**Finding the strain along [001] under uniaxial stress that gives SiGeSn2O8 (Cmmm) a target volume per atom**

At which strain along [001] under uniaxial stress does the volume per atom of SiGeSn2O8 (Cmmm) reach 10.31 Å³, within 0.01 Å³? We answer this with PBEsol calculations in Quantum ESPRESSO 7.5. Our choice is restricted to -2.4, -1.2, 0, +1.2 and +2.4 %, because these are the only settings at which a run can be done.

The first run, at 0 %, gives 10.35 Å³. The value so far is too high. Since stretching a crystal usually gives it more volume, the next run uses −2.4 %, which gives 10.27 Å³. The linear estimate from the two latest results is about −1.2 %. The closest setting to that is −1.2 %, which gives 10.31 Å³. With this, we are within the tolerance of the target, and no further runs are needed.